Which of 13 films that contain oxygen has an electron affinity of 3.62 eV, within 0.10 eV? The electron affinity is calculated with PBE in Quantum ESPRESSO 7.5, one candidate at a time. All calculations start from structures relaxed with PBEsol. For the candidates, earlier calculations provide the band gap listed here.

| candidate | crystal structure | film | band gap (eV) |
|---|---|---|---|
| ZrHfO4(100) | Pmmn | 5.4 Å | 2.53 |
| SiO2(100) | I4_1/amd | 7.0 Å | 4.41 |
| Nb2O5(010) | Pmmn | 19.3 Å | 1.15 |
| TaNO(001) | P2_1/c | 7.7 Å | 1.91 |
| SnSO(001) | P2_13 | 11.5 Å | 1.06 |
| BeO(10-10) | wurtzite | 7.0 Å | 5.59 |
| Ga2O3(0001) | R-3c | 9.0 Å | 2.94 |
| Y2O3(11-20) | P-3m1 | 5.5 Å | 2.12 |
| Al8In2O15(0001) | – | 11 Å, In at the surface | 2.06 |
| MgZnO2(11-20) | R-3m | 9.0 Å | 1.18 |
| Y3Al3S2O7(11-20) | – | 8 Å, S at the surface | 3.15 |
| BaSeO3(010) | P2_1/m | 8.5 Å | 3.61 |
| Y2Si2O7(110) | C2/m | 16.1 Å | 4.34 |

Earlier results for films that contain oxygen show that those with a larger band gap mostly have a smaller electron affinity, and this guides the choice.

First, SiO2(100) is calculated, giving 2.70 eV. BaSeO3(010) follows, as its band gap of 3.61 eV is smaller and the last result was too low. The result is 2.35 eV. BaSeO3(010) moved the result away from the target. Band gap is evidently not the only factor, and the search continues. Since the result is too low, Y2O3(11-20) is chosen for its smaller band gap (2.12 eV). It gives 1.67 eV. Contrary to the rule of thumb, the value for Y2O3(11-20) is further from the target, so more than band gap matters. The search proceeds. Since the result is too low, SnSO(001) is chosen for its smaller band gap (1.06 eV). It gives 5.17 eV. Using a straight line through the last two results, the target band gap is about 1.53 eV. Among the remaining candidates MgZnO2(11-20) is closest, at 1.18 eV, and yields 3.63 eV. With the target of 3.62 eV met within the tolerance, this crystal is the one that was looked for.